The aim of this search is to identify, among 8 crystals that contain carbon, one whose volume per atom equals 14.4 Å³ to within 0.3 Å³. Each candidate was calculated individually with VASP at the PBE level. For all candidates, the mean atomic mass is available beforehand, as listed below.

```
candidate,structure,mean atomic mass (u)
B6C,P4/mmm,10.98
Ga3C,Fm-3m,55.29
Ta2AlC2N,Pmmm,71.15
Ba2SnC6,P4/mmm,51.72
Ba2C3,Pm-3m,62.14
W6C,Im-3m,159.29
TiC3,ReO3 type,20.98
SiC,I-43d,20.05
```

Previous results for crystals that contain carbon show a general tendency for the volume per atom to be larger when the mean atomic mass is higher, and candidates were chosen with this in mind.

We began with Ba2C3, obtaining a volume per atom of 23.2 Å³. The value lies above the target. The next candidate, B6C, has a lower mean atomic mass of 10.98 u and yields 6.9 Å³. From the last two results, a linear estimate gives a mean atomic mass of approximately 34.52 u. Among the candidates not yet calculated, TiC3 (20.98 u) is nearest, and its value is 16.6 Å³. The last two results, connected by a straight line, point to a mean atomic mass of around 18.71 u. Of those remaining, SiC lies nearest at 20.05 u and yields 10.3 Å³. Although the rule guiding the search, combined with the results of four runs, indicates that the desired crystal should have a mean atomic mass of between 20.05 u and 20.98 u, none of the candidates still to be tried lies in that range, and the search therefore ends here. The value closest to the target of 14.4 Å³ was 16.6 Å³, for TiC3.